# Selecting from crystals of space group P-4m2 by minimum direct gap

The question is which of 8 crystals of space group P-4m2 reaches a minimum direct gap of 3.356 eV, with a tolerance of 0.100 eV. LAK calculations in VASP 6.6.1 test one candidate at a time. Before these calculations, all structures had been relaxed with r2SCAN. Known for all candidates is the mean atomic mass, listed here:

| candidate | mean atomic mass (u) |
|---|---|
| Al4SbP2N | 38.21 |
| Si3SnO8 | 27.58 |
| Al2Ga3InN6 | 38.50 |
| CuInS2 | 60.62 |
| ZrSi3O8 | 25.29 |
| ZrGeO4 | 37.98 |
| SiGeSn2 | 84.53 |
| Ga4SbP2N | 59.58 |

Earlier results for crystals of space group P-4m2 show that those with a higher mean atomic mass mostly have a smaller minimum direct gap, and this guides the choice. Ga4SbP2N comes first. Its minimum direct gap is 0.242 eV. That lies below the target. Choosing a lower mean atomic mass leads to ZrSi3O8, at 25.29 u, which gives 4.803 eV. A straight line through the last two results puts the target at a mean atomic mass of about 36.17 u. Of those left, ZrGeO4 comes nearest (37.98 u), and it gives 1.937 eV. By a straight line through the last two results, the target lies at a mean atomic mass of roughly 31.70 u. Next is Si3SnO8 (27.58 u), with a result of 4.225 eV. Going by the results so far and the rule that guided the search, the wanted crystal should have a mean atomic mass between 27.58 u and 37.98 u. None of the untried candidates lies in that range, so the search ends here. The closest result came from Si3SnO8, with 4.225 eV.